Screening crystals that contain carbon for a target elastic constant C11

This search covers 13 crystals that contain carbon. The target elastic constant C11 is 644.18 GPa, within 20.00 GPa. Candidates are calculated one after the other with MACE-MPA-0 in MACE 0.3.16. Earlier calculations give the volume per atom of each candidate. The table lists them.

```
candidate	volume per atom (Å³)
Mn4AlGaC2 (P-6m2)	10.91
Si3C (R-3m)	15.01
InBiC3N6 (R3c)	15.98
V4ZnPbC2 (P-6m2)	13.21
VW4C5 (P-6m2)	10.08
TiCrAlC (P-3m1)	12.44
Hf2Ti2CN (I-4m2)	14.42
MoSiC2 (P6_3mc)	11.64
Hf3Ta5C8 (R-3m)	11.58
TaNb3B3C (R3m)	12.02
Hf2Nb3C5 (R-3m)	11.80
Ti5NbC3N3 (P3m1)	10.03
ZrNbC2 (P-3m1)	12.81
```

For crystals that contain carbon, earlier results link volume per atom and elastic constant C11. A larger volume per atom mostly comes with a lower elastic constant C11. The choice below follows this.

Run 1 is for VW4C5. It gives 777.30 GPa. Too high. So the next candidate has a larger volume per atom. This is Hf3Ta5C8, at 11.58 Å³. Result: 638.04 GPa. The result is within the tolerance. This crystal is the answer. The search took two runs.